The target is an elastic constant C11 of 210.4 GPa, within 10.0 GPa. The candidates are 15 crystals that contain neodymium. One candidate at a time is calculated with MACE-MPA-0 in MACE. Earlier calculations give the formation energy of each candidate. The table lists these values.

```
candidate  structure  formation energy (eV/atom)
NdNiAuSi3      P-6m2                       -0.40
LaNd            R-3m                        0.00
LiNdSO        P4/nmm                       -2.47
NaNdZr2O6      Fm-3m                       -3.08
PaBa2NdO6      Fm-3m                       -3.40
NdAuPb        P6_3mc                       -0.66
Ca2NdIn      Heusler                       -0.09
NdFeAuSi3      P-6m2                       -0.30
NaNdBiI       P4/mmm                       -1.02
CaNdMg4        F-43m                       -0.09
Nd2TiAlO6     P4/mmm                       -3.28
Na2LaNdO4      I-4m2                       -2.81
NdMn6Si6      P6/mmm                       -0.41
NdYO3           P3m1                       -3.56
NdTiSO2       P4/mmm                       -2.55
```

For crystals that contain neodymium, the formation energy and the elastic constant C11 tend to move in opposite directions. A higher formation energy usually means a lower elastic constant C11. The search uses this pattern. The search starts with Ca2NdIn. The result is 23.8 GPa. The value is too low. The search moves to a lower formation energy. For Na2LaNdO4, with -2.81 eV/atom, the result is 161.7 GPa. The target is higher. Hence NdYO3 is tried, whose formation energy is lower at -3.56 eV/atom. Its value is 211.2 GPa. The crystal matches the target within the tolerance. No further candidates are needed.